At which thickness of a film with (110) faces does the ionisation energy of ZnTe (zinc blende) reach 5.94 eV, within 0.01 eV? You answer this with HSE06@PBE calculations in GPAW 26.7.0. All calculations use geometries relaxed beforehand with PBE. You can run the calculation only at 4.4, 6.5, 8.7 and 10.9 Å.

The first run, at 10.9 Å, gives 5.69 eV. Since the first run sits at an end of the available range and falls short of the target, the search continues on the one side that is left. The next run uses 8.7 Å and gives 5.73 eV. Still short of the target, you push on to 6.5 Å. The result is 5.77 eV. The value moved toward the target but did not reach it. You continue to 4.4 Å and get 5.94 eV. This lies within the tolerance, so the search stops.